This search looks for the share of Ti replaced by Sn at which TiSiO4 (P2) reaches a volume per atom of 15.22 Å³, within 0.06 Å³. I ran the calculations with SevenNet-0+D3(BJ) in SevenNet. In this setup, runs are possible only at 0, 33.3, 66.7 and 100 %.

The first run, at 66.7 %, gave 15.07 Å³. With the value too low and only one run done, I chose 33.3 % as a probe. It gave 15.39 Å³. I found no setting that gives 15.22 Å³ within the tolerance. The settings 33.3 % and 66.7 % are adjacent, and their results lie on either side of the target without reaching it. Of the two, 66.7 % comes closest with 15.07 Å³. Interpolating linearly, the target would be reached at about 51 %.